Using PBEsol in the unnamed code, we search for the biaxial strain in the (001) plane that gives Ge3N4 (Fd-3m) an in-plane stress of 5.436 GPa, within 0.600 GPa. The choice is limited to -1.5, -0.75, +0.75 and +1.5 %, because runs were possible only at these settings.

At -1.5 %, the first calculation gives -6.434 GPa.

Up to this point the value was too low. It is known that more stretching needs more tensile stress, so the search moved to +0.75 % and obtained 2.911 GPa.

A linear estimate from the last two runs puts the target at about +1.36 %, so the next run is at +1.5 %, the nearest setting available. It gives 5.628 GPa.

This is within the tolerance, so the search ended after three runs.